**Screening of crystals that contain germanium for a target Debye temperature**

Target: a Debye temperature of 483 K within 10 K, among 16 crystals that contain germanium. Each candidate was calculated individually with PBE using GPAW. The volume per atom of each candidate, taken from earlier calculations, is listed below.

```
candidate    structure  volume per atom (Å³)
SiGe              P3m1                  22.1
Ge3Sn            P-4m2                  26.9
TaNbGe2         P4/mmm                  18.2
Ge4Te3S          Pm-3m                  25.4
Si7Ge            P-43m                  20.9
GeSnO4           I-4m2                  12.5
GeSnTeSe           R3m                  28.2
Mg4SiGe         P4/mmm                  21.7
MoGePbO6          P312                  13.9
Si6GeSn            R3m                  22.5
SiGeS4             I-4                  24.3
Ni3Ge       Cu3Au type                  11.4
SiGe5N8          F-43m                  10.0
GeSn2Te2Se        P3m1                  29.7
WSiGe             I4mm                  14.6
GeSn              Pmma                  30.0
```

Among crystals that contain germanium, a larger volume per atom has mostly gone with a lower Debye temperature in earlier results, and the selection was made accordingly. The first candidate is MoGePbO6, with a Debye temperature of 333 K. Since the value falls short of the target, SiGe5N8 was taken next because of its smaller volume per atom of 10.0 Å³. The result is 825 K. A straight line through the last two results puts the target at a volume per atom of about 12.7 Å³. Of the remaining candidates, GeSnO4 (12.5 Å³) comes nearest and gives 478 K. This crystal is the one sought, and the search ends after three runs.